Which of the crystals of three elements has the wanted maximum instantaneous d-shell moment

Which of 11 crystals of three elements has a maximum instantaneous d-shell moment of 0.767 μB, within 0.100 μB? The maximum instantaneous d-shell moment is calculated for one candidate at a time, with PBEsol+DMFT in w2dynamics 1.1.5 on the bands of Quantum ESPRESSO 7.5. All structures come from an earlier relaxation with r2SCAN. The DMFT results are for the paramagnetic state at 600 K. Each candidate has a known maximum lasting d-shell moment. These values come from earlier calculations and are listed below.

```
candidate	max. lasting moment of a d shell (μB)
TiCr2Ga5 (I4/mmm)	3.131
ZrRu2Si2 (I4/mmm)	0.020
Sr2FeO3 (Immm)	3.811
TiGaAu (half-Heusler)	0.052
Fe2RuSn (F-43m)	2.636
Ta2NiO6 (P4_2/mnm)	1.858
Nb3CN2 (Amm2)	0.042
Ni3PtSi8 (Pm-3m)	0.000
InNi3Sn2 (P6/mmm)	0.036
MnPd2Sn (Heusler)	3.949
ScPdSb (half-Heusler)	0.015
```

For crystals of three elements, earlier results help. When the maximum lasting d-shell moment is larger, the maximum instantaneous d-shell moment is mostly larger as well. The choice follows this trend.

First up: Ta2NiO6, with a maximum instantaneous d-shell moment of 1.901 μB.

Too high. We move to a smaller maximum lasting d-shell moment and pick TiGaAu (0.052 μB). The result is 1.627 μB.

Above target, so the search turns to a smaller maximum lasting d-shell moment. ScPdSb has 0.015 μB and gives 0.735 μB.

That is close enough to 0.767 μB. The search ends after three runs.